The aim is to find, among 9 crystals of space group Pmmm, a crystal whose Fermi velocity is 3.694 ×10⁵ m/s, to within 0.070 ×10⁵ m/s. Candidates are calculated one after the other using RPBE in SIESTA 5.4.2. For each candidate, the volume per atom is known from earlier calculations:

| candidate | volume per atom (Å³) |
|---|---|
| ZrTaSi2 | 17.2 |
| TaCoIrRu | 14.3 |
| ZrHfSi2 | 18.4 |
| ZrTiSi2 | 16.8 |
| ZrNbSi2 | 17.3 |
| CoIrRuW | 13.9 |
| AlInBi2 | 29.6 |
| TiTaPtRu | 16.1 |
| NbCoIrRu | 14.3 |

As a guide, earlier results show that crystals of space group Pmmm with a larger volume per atom mostly have a higher Fermi velocity.

First up is TiTaPtRu, with a result of 4.071 ×10⁵ m/s. That is above the target. Next comes TaCoIrRu, with a smaller volume per atom of 14.3 Å³, and it gives 3.701 ×10⁵ m/s. The result falls within the tolerance, so this crystal is the answer and no more candidates need checking.